To find the share of Si replaced by Ge that gives Pt2Si (I4/mmm) a mean nearest-neighbour distance of 2.4859 Å (within 0.0010 Å), we ran a series of PET-OMAD-S calculations in UPET 0.3.1. Only the settings 25, 50, 75 and 100 % can be used here, so any value in between has to be judged from these runs.

At 25 %, the result is 2.4659 Å. We began at the edge of the range of settings, and the value fell short. The search can only continue on the remaining side, and the next candidate is 50 %, giving 2.4829 Å. The direction was right, but the step was too short. The next run, further on at 75 %, gives 2.4860 Å. That meets the target within the tolerance, which ends the search after three runs.